Problem: at which biaxial strain in the (100) plane does the strain normal to the plane of P2Se5 (Fdd2) reach 0.76 %, within 0.10 %? I answer this with PET-OMAD-S calculations in UPET 0.3.1. Only the following settings can be computed: -2.4, -1.2, +1.2 and +2.4 %.

At +1.2 % I obtain -0.49 %. With the value too low, I use the fact that a crystal that is stretched in a plane usually gets thinner across it and pick -1.2 % next. This gives 0.81 %. This is within the tolerance, so the search ends here after two runs.